The question is which of 15 sodium-doped crystals has a substitution energy of 2.7 eV, within 0.4 eV. The substitution energy is calculated with HSE06 in the unnamed plane-wave code, one candidate at a time. Earlier calculations have already provided the change in volume per atom of every candidate, summarised in the table that follows.

```
candidate  crystal structure                      defect  change in volume (%)
InCdAgSe3                 Cm  Na-doped, cell of 36 atoms                 0.265
MgSiN2                Pna2_1  Na-doped, cell of 32 atoms                 1.687
SrO2                    Cmcm  Na-doped, cell of 48 atoms                -0.123
Sr6TaO8                Fm-3m  Na-doped, cell of 30 atoms                -2.207
ZrO2                  P2_1/c  Na-doped, cell of 24 atoms                 1.938
MgSe                wurtzite  Na-doped, cell of 36 atoms                 1.476
WSi2                  I4/mmm  Na-doped, cell of 48 atoms                 0.941
TaNO                    C2/m  Na-doped, cell of 48 atoms                 3.666
W                        bcc  Na-doped, cell of 32 atoms                 0.125
TiO2                I4_1/amd  Na-doped, cell of 54 atoms                 3.309
Li7TaO6                   R3  Na-doped, cell of 28 atoms                 3.626
GeO2                P4_2/mnm  Na-doped, cell of 48 atoms                 2.842
RuO2                P4_2/mnm  Na-doped, cell of 24 atoms                 2.562
KNbO3                   Amm2  Na-doped, cell of 30 atoms                -0.812
Ag3SO4F                P-43m  Na-doped, cell of 36 atoms                -0.723
```

Within sodium-doped crystals, previous results suggest that a larger change in volume per atom usually comes with a higher substitution energy, so the change in volume per atom serves as a guide. First to be calculated is Na-doped ZrO2, which comes out at 12.5 eV. As the result is too high, the search moves to a smaller change in volume per atom and takes Na-doped Sr6TaO8 (-2.207 %), which comes out at -0.1 eV. A linear estimate through the previous two points places the target at a change in volume per atom near -1.286 %. Of the untried candidates, Na-doped KNbO3 with -0.812 % lies closest and comes out at 0.2 eV. The value is too low, which points to a larger change in volume per atom. The next choice, Na-doped InCdAgSe3 at 0.265 %, yields 0.4 eV. That is too low, so a crystal with a larger change in volume per atom is chosen next: Na-doped MgSe, whose change in volume per atom is 1.476 %. It gives 2.7 eV. This result lies within the tolerance, and the crystal is the one sought.